Goal: a lattice parameter a of 3.845 Å (tolerance 0.004 Å) for Al3Ga2P5 (I-4m2), by adjusting the pressure. Method: PET-MAD-S 1.6 in UPET. Only the settings 0, 1.5, 3, 4.5 and 6 GPa are open to me for calculations.

At 0 GPa, the first result was 3.866 Å. The last value was too high. Because pressure usually shortens the lattice parameters, I chose 3 GPa for the next run, and it gave 3.821 Å. A straight line through the last two runs reaches the target at about 1.4 GPa. The nearest available setting is 1.5 GPa, which gave 3.842 Å. The result lies within the tolerance of the target, so no further runs are needed.

The table below lists all runs described above in the order in which I made them.

```
pressure (GPa)	a (Å)
0	3.866
3	3.821
1.5	3.842
```